Which of these 15 crystals of space group P3m1 has an elastic constant C13 of 34.01 GPa, within 5.00 GPa? We calculate the elastic constant C13 one candidate at a time with r2SCAN in the unnamed code. The table below collects the mean nearest-neighbour distance of each candidate, taken from earlier calculations.

```
candidate   mean nearest-neighbour distance (Å)
TiCrSiC3                                  1.928
SiSnC2                                    1.954
Cd3TeSeS                                  2.648
Al3As2P                                   2.413
Y3Sc2InAs6                                2.821
AlGa2AsP2                                 2.380
Ta2WCN2                                   2.198
NbAlC2                                    2.053
Ga2InAs2N                                 2.296
GaBSb2                                    2.406
MgZn2O3                                   1.970
YScInN3                                   2.319
V2WCN2                                    2.097
Nb2WCN2                                   2.197
TiNb2GeC4                                 2.042
```

Earlier results for crystals of space group P3m1 show that those with a larger mean nearest-neighbour distance mostly have a lower elastic constant C13. We use this to guide the choice. The search opens with TiCrSiC3. Its elastic constant C13 is 106.72 GPa. To bring the value down to the target, we chose a crystal with a larger mean nearest-neighbour distance, namely YScInN3 at 2.319 Å. The result is 93.41 GPa. The value is too high, so we went for Cd3TeSeS, which has a larger mean nearest-neighbour distance of 2.648 Å. It gives 34.27 GPa. So this is the crystal we were looking for, and the search ends after three runs.